# A worked example: screening crystals of three elements by density of states near the Fermi level

The task is to pick, from 13 crystals of three elements, a crystal whose density of states near the Fermi level is 0.66 states/eV per atom, give or take 0.02 states/eV per atom. Each candidate is calculated in turn with revPBE, using the unnamed plane-wave code.

Earlier calculations give us the mean nearest-neighbour distance of every candidate. These values are collected in the following table.

| candidate | mean nearest-neighbour distance (Å) |
|---|---|
| NbAl2Co (I-4m2) | 2.73 |
| CrMoC2 (P4/mmm) | 2.12 |
| NbAlMo (P3m1) | 2.75 |
| TiInO3 (cubic perovskite) | 2.13 |
| LaTiO3 (cubic perovskite) | 2.15 |
| TaCrC2 (P4/mmm) | 2.18 |
| Nb2CrSi6 (C222) | 2.53 |
| WMoS6 (P4/mmm) | 2.35 |
| TiGaO3 (cubic perovskite) | 2.11 |
| HfNb2Si6 (C222) | 2.62 |
| NbAl2Ir (I-4m2) | 2.75 |
| NbAl2Ni (I-4m2) | 2.70 |
| NbCrC2 (P4/mmm) | 2.17 |

When we choose among the candidates, a pattern from earlier results helps. In crystals of three elements, those with a larger mean nearest-neighbour distance mostly also have a higher density of states near the Fermi level.

1. We begin the search with CrMoC2. The result is 0.47 states/eV per atom.
2. Too low, so next comes WMoS6 with a larger mean nearest-neighbour distance of 2.35 Å, giving 0.68 states/eV per atom.

This falls within the tolerance, so the search is complete after two runs, and this crystal is our answer.